Which pressure gives Si2SnO6 (C2) the lattice parameter b we want?

I want the lattice parameter b of Si2SnO6 (C2) to come to 4.8601 Å, within 0.0100 Å, and I search for the pressure that achieves this with PBE calculations in Quantum ESPRESSO 7.5. Keep in mind that the calculations cover just 0, 1.5, 3 and 6 GPa. Values in between were not computed.

The first calculation is at 6 GPa. It gives 4.6642 Å. The value so far is too low. Since pressure usually shortens the lattice parameters, I know which side to search on, and I try 1.5 GPa next. It gives 4.8555 Å. That is within the tolerance, which ends the search.